Target volume per atom for TaSbO5 (I4mm): a search over pressure

At which pressure does the volume per atom of TaSbO5 (I4mm) reach 17.05 Å³, within 0.10 Å³? I answer this with PBEsol calculations in GPAW. Available settings: 0, 5, 10 and 20 GPa. Calculations at other settings are not possible.

My first run is at 0 GPa. It gives 18.41 Å³. Result so far: too high. It is known that pressure lowers the volume per atom, which points to 5 GPa. That run gives 17.70 Å³. From a straight line through the last two points, the target lies at roughly 9.6 GPa. I use 10 GPa and get 17.01 Å³. The value is close enough to 17.05 Å³, so I end the search after three runs.